**Share of Li replaced by Na as a means of setting the band gap of Li2O (antifluorite)**

The question addressed here is what share of Li replaced by Na gives Li2O (antifluorite) a band gap of 5.31 eV, within 0.05 eV. It is answered by a sequence of mBJ calculations in VASP 6.6.1. Relaxation of the crystal structures had been carried out beforehand with PBEsol. Calculations are available only at the following settings: 0, 37.5, 62.5, 75 and 100 %.

At 62.5 %, the initial calculation yields 5.59 eV. Being too high, this value calls for a second run, since the direction cannot be inferred from one point. At 75 % the result is 5.28 eV. With this result inside the tolerance, the search is complete after two runs. An interpolation between the calculated points places the exact value of 5.31 eV at roughly 73.8 %.